This section finds the strain along [100] under uniaxial stress at which the transverse strain of TaWMo (Fmm2) comes to -0.47 %, within 0.09 %, using calculations with PET-OMat-S in UPET 0.3.1. Calculations are available only at -3, -1.5, +1.5 and +3 %.

The search begins at -3 %, which gives 0.96 %. The value found up to this point is too high. A crystal that is stretched in one direction usually shrinks across it, so the search moves to +1.5 %, where the result is -0.45 %. The target is reached within the tolerance, and the search finishes here.